# Screening films that contain vanadium by net spin moment per atom

Here the question is which of 13 films that contain vanadium reaches a net spin moment per atom of 0.33 μB, within 0.01 μB. We answer it by calculating one candidate after another with r2SCAN in the unnamed code. Earlier calculations supply the mean nearest-neighbour distance for all candidates, and the table below lists them.

| candidate | crystal structure | film | mean nearest-neighbour distance (Å) |
|---|---|---|---|
| NbVO4(110) | I4_1md | 4.7 Å | 1.86 |
| VNi4Si2Ge(100) | – | 9 Å, V at the surface | 2.32 |
| Zr3VW2C6(11-20) | – | 9 Å, V at the surface | 2.12 |
| Nb2VWO8(010) | Cmm2 | 6.8 Å | 1.93 |
| Ti2TaVSi4(010) | – | 10 Å, V at the surface | 2.46 |
| V2Mn2O7(010) | C2/m | 8.5 Å | 1.77 |
| V4SeO7(110) | – | 13 Å, Se at the surface | 1.92 |
| CaVO3(100) | Pnma | 8.0 Å | 1.93 |
| TiVGe4(110) | F222 | 8.5 Å | 2.53 |
| VO2(110) | P4_2/mnm | 6.4 Å | 1.80 |
| HfVO4(010) | Cmmm | 9.9 Å | 1.93 |
| VTl2CS(11-20) | P-6m2 | 3.5 Å | 2.29 |
| Mg4VO5(001) | I4/m | 8.5 Å | 2.09 |

The search draws on a trend among films that contain vanadium: in earlier results, those with a larger mean nearest-neighbour distance mostly show a smaller net spin moment per atom.

For the first candidate, Zr3VW2C6(11-20), the calculation gives 0.09 μB. To raise the result, the next candidate is VO2(110), whose mean nearest-neighbour distance of 1.80 Å is smaller. It gives 0.33 μB. The search therefore ends with this crystal, after two runs.